# Selection by formation energy within a set of crystals that contain potassium

The question is which of 13 crystals that contain potassium has a formation energy of −2.5239 eV/atom, within 0.0900 eV/atom. The formation energy is calculated one candidate at a time with PBE in SIESTA 5.4.2.

The table below gives the volume per atom of each candidate, taken from earlier calculations.

```
candidate,structure,volume per atom (Å³)
Cs3KCl4,Pm-3m,41.32
KLaHf2Se6,P4/mmm,28.09
KLi2AuO2,I4mm,14.92
K2Sn2O3,R-3m,22.69
CsKTeCl6,F-43m,32.65
K2GeBr6,P4/mnc,31.34
K3NaAg8,P3m1,24.33
KInTe2,I4/mcm,35.73
KLiTa2O6,R3m,12.83
K4CdP2,R-3m,36.02
K2ZrAlBO6,R3m,14.50
K2HfMoO6,P4/mmm,13.42
KTaO3,cubic perovskite,13.00
```

Within crystals that contain potassium, the volumes per atom and formation energies from earlier results mostly rise together. A larger volume per atom thus points to a higher formation energy. This guides which candidate is tried next. The search begins with KTaO3, which gives a formation energy of −2.7327 eV/atom. The result falls short of the target. So we choose K2ZrAlBO6, whose volume per atom is larger at 14.50 Å³. Its result is −2.5949 eV/atom. This matches the target of −2.5239 eV/atom within the tolerance. It is the crystal that was sought.